Adjusting the share of Co replaced by Ni to reach a target volume per atom in Al2Co (antifluorite)

A value of the share of Co replaced by Ni is looked for at which the volume per atom of Al2Co (antifluorite) lies within 0.009 Å³ of 14.915 Å³. The calculations are done in the unnamed code with r2SCAN. The choice of settings is limited, since a run can be set up only at 0, 25, 50, 75 and 100 %.

A value of 14.944 Å³ is found in the first run, which is made at 100 %.

The search was started at an extreme setting, and the result came out too high. Only one direction is left open. With 75 %, the next run yields 14.897 Å³.

The target of 14.915 Å³ lies between the results for the neighbouring settings 75 % and 100 %, but neither result is within the tolerance. No setting meets the target. The closest is 75 %, with 14.897 Å³. A straight line between the two results reaches the target at about 85 %.